Ca3Mn2O7 (Cmcm): choosing the biaxial strain in the (001) plane to reach a target density

We want to find the biaxial strain in the (001) plane at which Ca3Mn2O7 (Cmcm) has a density of 4.452 g/cm³, give or take 0.010 g/cm³. The runs use PBEsol in VASP. The choice is limited to -3.6, -2.4, -1.2 and 0 %. Runs at other settings are not possible.

Our starting point is 0 %, which gives 4.321 g/cm³.

The result so far is too low, and stretching a crystal usually lowers its density. On that basis the search continues with −2.4 %, which returns 4.455 g/cm³.

This is within the tolerance, so the search ends here.